## Finding the biaxial strain in the (0001) plane that gives ZnSiN2 (R3m) a target density

Goal of this workflow: a density of 4.87 g/cm³ (within 0.01 g/cm³) for ZnSiN2 (R3m), reached by adjusting the biaxial strain in the (0001) plane. Each run is a PET-MAD-S 1.6+D3(BJ) calculation in UPET. You can choose from -0.8, 0, +0.8 and +1.6 %. Other settings cannot be run.

At -0.8 %, the first calculation comes out at 4.95 g/cm³. The current result is too high. It is known that stretching a crystal usually lowers its density, so the search continues with +0.8 %. This gives 4.83 g/cm³. A straight line through the last two runs reaches the target at about +0.27 %. The nearest available setting is 0 %, which gives 4.89 g/cm³. This search finishes without a setting inside the tolerance. The target of 4.87 g/cm³ sits between the results of the neighbouring settings 0 % and +0.8 %. The better of the two is 0 %, giving 4.89 g/cm³, and a straight line between them meets the target at roughly +0.27 %.